The search here runs through 9 crystals of space group P4/mmm, looking for an effective electron mass of 0.08 mₑ within 0.02 mₑ. Each candidate is calculated in turn with PBE, using the unnamed code. For every candidate, the band gap is known from previous calculations:

```json
[
  {"candidate": "BaCaSn2O6", "band gap (eV)": 0.94},
  {"candidate": "NaSr2Ta3O10", "band gap (eV)": 2.19},
  {"candidate": "Ba2NaTa3O10", "band gap (eV)": 2.20},
  {"candidate": "NaMg2Ta3O10", "band gap (eV)": 1.52},
  {"candidate": "BaCaZr2O6", "band gap (eV)": 3.25},
  {"candidate": "NaCa2Ta3O10", "band gap (eV)": 2.29},
  {"candidate": "ScInN2", "band gap (eV)": 0.41},
  {"candidate": "MgHfAl2O6", "band gap (eV)": 2.12},
  {"candidate": "Ba2ZrTiO6", "band gap (eV)": 2.25}
]
```

Earlier results for crystals of space group P4/mmm show that those with a larger band gap mostly have a larger effective electron mass as well, which helps guide the choice.

Starting with BaCaSn2O6, the calculation gives 0.17 mₑ.

Above the target, then. Next in line is ScInN2, chosen for its smaller band gap of 0.41 eV, and it gives 0.09 mₑ.

That matches the target of 0.08 mₑ, so this crystal is the one sought.